Among 11 crystals that contain scandium, I looked for one with a minimum optical phonon frequency of 71 cm⁻¹, within 2 cm⁻¹, calculating one at a time with GFN1-xTB in tblite 0.8.0. Here is the bulk modulus for each candidate, taken from earlier calculations:

| candidate | structure | bulk modulus (GPa) |
|---|---|---|
| ScTi3C4 | Cmmm | 217.5 |
| ScGa6InN8 | P-42m | 101.0 |
| ScIn5N6 | Cm | 75.6 |
| ScGa3O6 | R3 | 127.0 |
| ScGa3N4 | Pm-3m | 90.4 |
| ScIn6BN8 | P-42m | 98.0 |
| ScGa5N6 | R3 | 102.2 |
| ScGa4InN6 | Cm | 98.7 |
| ScIn5N6 | P31m | 80.1 |
| Sc2Ga5InN8 | P-42m | 97.4 |
| ScGa3In4N8 | Pm | 87.2 |

For crystals that contain scandium, previous results suggest that the bulk modulus and the minimum optical phonon frequency mostly rise together. Candidates with a higher bulk modulus should therefore have a higher minimum optical phonon frequency, and I chose on that basis.

ScGa3N4 came first and gave 105 cm⁻¹.

Too high, so I picked ScIn5N6 (P31m), whose bulk modulus of 80.1 GPa is lower. Its result was 72 cm⁻¹.

That matches the target of 71 cm⁻¹, so the search among the crystals ended here after two runs.